### A computational search of crystals that contain nitrogen for a specified minimum direct gap

Among 10 crystals that contain nitrogen, the aim is a minimum direct gap of 0.680 eV (tolerance 0.090 eV). Candidates are calculated one by one using PBEsol in GPAW 26.7.0. All structures had been relaxed with PBE prior to these calculations.

Known values of mean atomic mass for the candidates are as follows.

| candidate | mean atomic mass (u) |
|---|---|
| ScGaN2 (C2) | 35.67 |
| GeSn2N4 (Pm) | 52.30 |
| BN (wurtzite) | 12.41 |
| HfSi3GeSnN8 (Pm) | 40.44 |
| AlBN2 (P-4m2) | 16.45 |
| Al3Ga5N8 (P3m1) | 33.85 |
| YAlInN3 (Imm2) | 45.45 |
| Sr2TaInN4 (C2/m) | 65.88 |
| LuBe2N2Cl (P-6m2) | 42.74 |
| YAl4BN6 (P3m1) | 24.31 |

Prior data on crystals that contain nitrogen link a higher mean atomic mass with a smaller minimum direct gap in most cases. This relation directs the search.

For ScGaN2, the first candidate, the minimum direct gap comes out as 1.763 eV.

This is too high, so a crystal with a higher mean atomic mass follows: LuBe2N2Cl, with 42.74 u. It gives 1.548 eV.

The result exceeds the target. We turn to GeSn2N4, whose mean atomic mass is higher at 52.30 u, and obtain 0.196 eV.

The last two results, joined by a straight line, point to a mean atomic mass of roughly 48.88 u. YAlInN3, with 45.45 u, is nearest among those left and returns 1.179 eV.

Within the candidate set, the search yields no hit. The expected mean atomic mass of the wanted crystal, inferred from the results and the guiding rule, lies between 45.45 u and 52.30 u. No untried candidate falls in this range. The closest computed value is 0.196 eV, for GeSn2N4.